**Search over pressure for a set lattice parameter a in AlGaSbN (R3m)**

We want the pressure that brings the lattice parameter a of AlGaSbN (R3m) to 3.11 Å, give or take 0.01 Å. Calculations with PBE+D4, run in CP2K, are used to find it. The set-up allows 0, 2, 4 and 8 GPa only, so any answer has to come from one of these.

The first run, at 0 GPa, gives 3.15 Å. 4 GPa was chosen next because pressure usually shortens the lattice parameters and the last value was too high. It comes out at 3.11 Å. Inside the tolerance, so no further runs are needed. Two runs in all.